Among 12 crystals that contain antimony, I search for a band gap of 0.685 eV within 0.100 eV, using GLLB-SC in GPAW for one candidate after another. The crystal structures had been relaxed with r2SCAN before these calculations. Each candidate's mean atomic mass is known beforehand and appears below.

```json
[
  {"candidate": "Al2SbP", "structure": "R3m", "mean atomic mass (u)": 51.67},
  {"candidate": "AlInSbP", "structure": "Pmm2", "mean atomic mass (u)": 73.63},
  {"candidate": "Na3SbS4", "structure": "I-43m", "mean atomic mass (u)": 39.87},
  {"candidate": "Pb2SbBr", "structure": "P3m1", "mean atomic mass (u)": 154.02},
  {"candidate": "FeSb2S4", "structure": "Pnma", "mean atomic mass (u)": 61.09},
  {"candidate": "TiCoSb", "structure": "half-Heusler", "mean atomic mass (u)": 76.19},
  {"candidate": "AlSb", "structure": "wurtzite", "mean atomic mass (u)": 74.37},
  {"candidate": "ZnSiSb2", "structure": "I-42d", "mean atomic mass (u)": 84.25},
  {"candidate": "NaSbF6", "structure": "Fm-3m", "mean atomic mass (u)": 32.34},
  {"candidate": "CaMg2Sb2", "structure": "P-3m1", "mean atomic mass (u)": 66.44},
  {"candidate": "AlIn2Sb2As", "structure": "Imm2", "mean atomic mass (u)": 95.84},
  {"candidate": "Sr2AuSb", "structure": "Heusler", "mean atomic mass (u)": 123.49}
]
```

In earlier results for crystals that contain antimony, the band gap mostly falls as the mean atomic mass rises, so a higher mean atomic mass points to a smaller band gap. I picked candidates on that basis.

My first calculation is for Sr2AuSb and gives 1.519 eV. That is too high, so I take a crystal with a higher mean atomic mass next: Pb2SbBr, with 154.02 u. It gives 0.759 eV. With this result, the search is complete. This is the crystal I was after.